## Screening indium-doped crystals that contain sulfur for a crystal with a given maximum gap near the Fermi level

Among 10 indium-doped crystals that contain sulfur, we look for a maximum gap near the Fermi level of 0.32 eV, within 0.05 eV, by computing one candidate at a time with PBEsol in GPAW 26.7.0. Earlier calculations provide the change in volume per atom of each candidate, listed in the following table.

```
candidate,crystal structure,defect,change in volume (%)
TiSn3S8,R-3m,"In-doped, cell of 24 atoms",-0.103
HfSnS4,Imma,"In-doped, cell of 24 atoms",0.096
SnSeS,I4_1md,"In-doped, cell of 24 atoms",-0.619
MgCdS2,P3m1,"In-doped, cell of 36 atoms",1.094
MgZn2CdS4,Amm2,"In-doped, cell of 32 atoms",1.754
Ga2HgS4,I-4,"In-doped, cell of 35 atoms",1.364
MgCdTeS,R3m,"In-doped, cell of 28 atoms",1.243
Cd6SeS5,Cm,"In-doped, cell of 36 atoms",0.978
Zn2CdS3,P3m1,"In-doped, cell of 36 atoms",0.974
CdS,zinc blende,"In-doped, cell of 32 atoms",1.098
```

The choice follows a trend from earlier results: among indium-doped crystals that contain sulfur, a larger change in volume per atom mostly comes with a larger maximum gap near the Fermi level.

The first candidate is In-doped MgCdTeS, whose maximum gap near the Fermi level comes out at 0.62 eV. This is too high, so we turn to a crystal with a smaller change in volume per atom: In-doped Zn2CdS3, with a change in volume per atom of 0.974 %, gives 1.05 eV. The rule of thumb fails for In-doped Zn2CdS3, whose result lies further from the target. The change in volume per atom alone thus does not determine the result, and we continue. A smaller change in volume per atom should lower the result, so we calculate In-doped HfSnS4, with 0.096 %, and find 0.40 eV. From a straight line through the two most recent results, the target corresponds to a change in volume per atom of about −0.012 %. The closest remaining crystal is In-doped TiSn3S8 (−0.103 %), with a result of 0.47 eV. Contrary to the rule of thumb, In-doped TiSn3S8 takes the value further from the target. The change in volume per atom evidently does not decide the outcome alone, and the search goes on. To bring the value down, we move to In-doped SnSeS, which has a smaller change in volume per atom (−0.619 %). Its result is 0.32 eV. With this result inside the tolerance, the search identifies this crystal and concludes after five runs.